### Finding a target defect formation energy among gallium vacancies

Using PET-OMat-S in UPET 0.3.1, I calculate the defect formation energy of 10 gallium vacancies one by one until one comes to 6.83 eV, within 0.20 eV.

From earlier calculations I already know the outward shift of the neighbours of every candidate:

```
candidate   crystal structure                                             defect  mean outward shift of neighbours (Å)
Ga2InSb3                 Imm2                       Ga vacancy, cell of 29 atoms                                  -0.3
Ga4Sb3As                  R3m         Ga vacancy (site 3 of 4), cell of 31 atoms                                  -0.3
YGa2                   P6/mmm                       Ga vacancy, cell of 23 atoms                                  -0.2
GaRu                CsCl type                       Ga vacancy, cell of 31 atoms                                   0.0
GaInN2                     Cm         Ga vacancy (site 1 of 3), cell of 35 atoms                                   0.3
AlGa3AsP3                 R3m                       Ga vacancy, cell of 31 atoms                                  -0.2
GaMo2C               P6_3/mmc                       Ga vacancy, cell of 31 atoms                                   0.0
GaAlN2                     Cm         Ga vacancy (site 1 of 3), cell of 35 atoms                                   0.2
Ga2AsP                   P3m1         Ga vacancy (site 5 of 6), cell of 35 atoms                                   0.0
Ga4In2SeS5                  –  Ga vacancy (site 3 of 4), sheet, cell of 35 atoms                                  -0.7
```

Among gallium vacancies, earlier results show that a larger outward shift of the neighbours mostly comes with a higher defect formation energy. So I use the outward shift of the neighbours to decide which candidate to try.

For the Ga vacancy in YGa2, the first candidate, I get a defect formation energy of 0.51 eV.

This is too low, so I take a crystal with a larger outward shift of the neighbours next: the Ga vacancy in GaInN2, whose outward shift of the neighbours is 0.3 Å. It gives 6.86 eV.

This is the crystal I was looking for, so the search ends after two runs.